The question addressed here is the biaxial strain in the (0001) plane needed for the band gap of NaAuC2N2 (R-3) to reach 1.63 eV within 0.01 eV. It is answered by r2SCAN calculations run in VASP 6.6.1. Calculations are available only at -1, -0.5, 0, +0.5 and +1 %.

At +1 %, the starting point, the value is 1.87 eV. A value that is too high at the extreme setting of the range leaves only one direction open. The search continued with +0.5 % and obtained 1.81 eV. From a linear estimate through the last two points, the target lies at about -1.00 %. The next run therefore uses -1 % and gives 1.63 eV. This lies within the tolerance, and the search ends after three runs.